# Finding the biaxial strain in the (0001) plane at which MnSnO3 (R-3) reaches a chosen density

This part asks at which biaxial strain in the (0001) plane the density of MnSnO3 (R-3) comes to 6.03 g/cm³, with a tolerance of 0.02 g/cm³. To answer this, calculations were run with PBE in SIESTA. Calculations can only be carried out at the following settings: -3, -1.5, 0, +1.5 and +3 %.

The first run, at +1.5 %, gives 5.77 g/cm³. Because stretching a crystal usually lowers its density, and the value at this point is too low, it makes sense to move to 0 %. This run gave 5.85 g/cm³. From the last two runs, a straight line would reach the target near −3.4 %. Since the nearest available setting is −3 %, the next run uses it and gives 6.03 g/cm³. This is within the tolerance of the target, so the search ends here.